### Finding the biaxial strain in the (110) plane at which ZrHfTi2O8 (P-4m2) reaches a target band gap

This section asks which biaxial strain in the (110) plane gives ZrHfTi2O8 (P-4m2) a band gap of 3.575 eV, within 0.005 eV, and answers it with HSEsol calculations in VASP. The crystal structures had been relaxed beforehand with PBEsol. Calculations can be done at -2.4, -1.6, -0.8 and 0 % and at no other setting.

The search begins at -1.6 %, with a result of 3.614 eV.

The result exceeds the target, and a single run gives no direction. A second run at -2.4 % yields 3.576 eV.

The result lies close enough to 3.575 eV, so the search stops after two runs.